At what pressure does the volume per atom of Li2O (antifluorite) reach 8.43 Å³ within 0.04 Å³? Runs with PBE in CP2K settle this. Calculations are available only at 0, 2.5, 5 and 10 GPa, so the answer must be chosen from these settings.

The search begins at 10 GPa with a value of 7.55 Å³.
The value so far is too low. Since pressure lowers the volume per atom, the next run uses 5 GPa, which gives 7.93 Å³.
The last two points, joined by a straight line, meet the target at roughly -1.6 GPa. The closest available setting is 0 GPa, with a result of 8.42 Å³.
The target of 8.43 Å³ is thereby reached within the tolerance, after three runs in total.